A search of crystals of four elements by transverse speed of sound

The goal is to find which of 12 crystals of four elements has a transverse speed of sound of 3.873 km/s, within 0.080 km/s. The transverse speed of sound is calculated with r2SCAN in the unnamed code, one candidate at a time.

Earlier calculations give the mean nearest-neighbour distance for every candidate. We collect them in the following table.

```
candidate    structure  mean nearest-neighbour distance (Å)
K2ZnCdP2         P-6m2                                2.798
Y2AlGaO6            R3                                1.966
CaLa2MnO6          R-3                                2.037
ZrPtRuSi2        I-4m2                                2.482
La4Pt4BiSb3      P-43m                                2.955
Mg2HgSeS2           Cm                                2.486
BaCuAgO2          C2/c                                2.028
GaInAg2S4          I-4                                2.380
HfAl2W3C2         P3m1                                2.296
AlGa3In2N6        P31m                                1.949
ScAlGa2O6           R3                                1.916
MnGaNiRh          Pmmm                                2.557
```

We use a trend to guide the search. For crystals of four elements, earlier results link a larger mean nearest-neighbour distance to a lower transverse speed of sound in most cases.

1. I started with CaLa2MnO6. The calculation gives 3.011 km/s.
2. The result falls short of the target. The next crystal needs a smaller mean nearest-neighbour distance. ScAlGa2O6 fits this with 1.916 Å. Its result is 4.423 km/s.
3. A linear estimate from the last two results gives a mean nearest-neighbour distance of about 1.963 Å. The closest remaining candidate is Y2AlGaO6, at 1.966 Å. Its result is 3.895 km/s.

The search ends with Y2AlGaO6. Its value of 3.895 km/s meets the target.